Here the question is which of 9 crystals that contain bismuth has an effective hole mass of 0.73 mₑ, within 0.03 mₑ. To answer it, I calculate the effective hole mass with LDA in FLEUR MaX-R8.1, one crystal at a time. The geometries were fixed in advance by a relaxation with PBE+D3(BJ), and these calculations used them as they were. Earlier calculations give the band gap of each candidate, listed in the table below.

```
candidate,structure,band gap (eV)
BiSbSe2S,R3m,0.3
BiBrO,P4/nmm,2.0
Bi2S2BrCl,Pmn2_1,1.7
Bi2SCl2O,P-4m2,1.1
Bi4TeS5,C2/m,0.5
Bi4TeSe2S3,Cm,0.4
Bi2SI2O,P-4m2,1.1
BiClO,P4/nmm,2.5
BiIO,P4/nmm,1.5
```

Among crystals that contain bismuth, a larger band gap mostly goes with a larger effective hole mass, as earlier results show. This tells me which candidate to try. First I calculate BiClO, which gives 1.16 mₑ. Too high, so the next candidate should have a smaller band gap. I pick BiIO, with 1.5 eV, which gives 0.60 mₑ. Fitting a straight line through the two latest results, I estimate a band gap of about 1.7 eV. No remaining crystal is closer than Bi2S2BrCl, with 1.7 eV, which gives 0.74 mₑ. This candidate is the one I wanted, found after three runs.